## Screening crystals that contain lanthanum for a given value of Debye temperature

The Debye temperature of 14 crystals that contain lanthanum is calculated one by one with MACE-MPA-0 in MACE 0.3.16 until one comes within 10.0 K of 433.0 K.

Earlier calculations give the following mean nearest-neighbour distance for each of the candidates.

\begin{tabular}{lr}
\hline
candidate & mean nearest-neighbour distance (Å) \\
\hline
LaSn2Pb (P4/mmm) & 3.43 \\
ThLaZn4 (Pmmm) & 2.85 \\
Cs2NaLaCl6 (P4/mmm) & 3.01 \\
NaLaRu2O6 (Amm2) & 2.10 \\
La5YO9 (R3) & 2.38 \\
La2LuAlO6 (R3) & 2.07 \\
Ac3La (Cu3Au type) & 3.94 \\
La5Y3H8O8 (P-4m2) & 2.35 \\
LaAl2GaO6 (R3) & 1.97 \\
AcLa (P4/mmm) & 3.86 \\
LaYNb2O8 (P2) & 2.01 \\
La2ReO5 (P4/n) & 2.12 \\
LaSc2GaO6 (R3) & 2.07 \\
La3TiO6 (Pm) & 2.22 \\
\hline
\end{tabular}

Since earlier results for crystals that contain lanthanum show that those with a larger mean nearest-neighbour distance mostly have a lower Debye temperature, the mean nearest-neighbour distance of each candidate offered a guide to where its Debye temperature would lie. The first result is that of La5YO9: 288.1 K. With the value too low, a candidate with a smaller mean nearest-neighbour distance follows. LaYNb2O8, whose mean nearest-neighbour distance is 2.01 Å, gives 441.2 K. This matches the target of 433.0 K, so the search stops with this crystal.